## The mean nearest-neighbour distance of SiGe3 (P-4m2) as a function of strain along [001] under uniaxial stress

The aim is to find, by calculation with r2SCAN in VASP 6.6.1, the strain along [001] under uniaxial stress for which the mean nearest-neighbour distance of SiGe3 (P-4m2) equals 2.425 Å within 0.001 Å. Calculations are available at 0, +1.5, +3 and +4.5 % and at no other settings.

The search opens with a run at 0 %, which gives 2.418 Å.

The value so far is too low. Since stretching a crystal usually moves its atoms apart, the next setting is +1.5 %, which gives 2.425 Å. The target of 2.425 Å is thereby met within the tolerance, after two runs in all.